Target: an ionisation energy of 7.34 eV, within 0.10 eV, among 10 films with (001) faces that contain oxygen. Each candidate is calculated with PBEsol in Quantum ESPRESSO, one after the other.

Values of the mean nearest-neighbour distance, known from earlier calculations, are available for every candidate:

\begin{tabular}{lrrr}
\hline
candidate & crystal structure & film & mean nearest-neighbour distance (Å) \\
\hline
LaTaO4(001) & P2\_1/c & 3.8 Å & 1.960 \\
SnO2(001) & Pa-3 & 7.7 Å & 2.018 \\
MgGeO3(001) & Pnma & 7.4 Å & 1.900 \\
YVO4(001) & I4\_1/a & 5.6 Å & 1.796 \\
KTcO4(001) & I4\_1/a & 6.3 Å & 1.892 \\
SrWO4(001) & I4\_1/a & 11.8 Å & 1.916 \\
HfSO(001) & P2\_13 & 5.6 Å & 2.099 \\
BaSrPdO3(001) & – & 13 Å, Ba at the surface & 2.201 \\
BaLa2HfO6(001) & P2\_1/c & 8.7 Å & 2.171 \\
La2O3(001) & P-3m1 & 18.1 Å & 2.416 \\
\hline
\end{tabular}

The choice of candidate follows a trend from earlier results for films with (001) faces that contain oxygen: where the mean nearest-neighbour distance is larger, the ionisation energy is mostly lower.

1. For BaSrPdO3(001), the first candidate, the result is 2.14 eV.
2. Too low. The next candidate, YVO4(001), has a smaller mean nearest-neighbour distance of 1.796 Å and gives 7.33 eV.

That is within the tolerance, which ends the search with this crystal.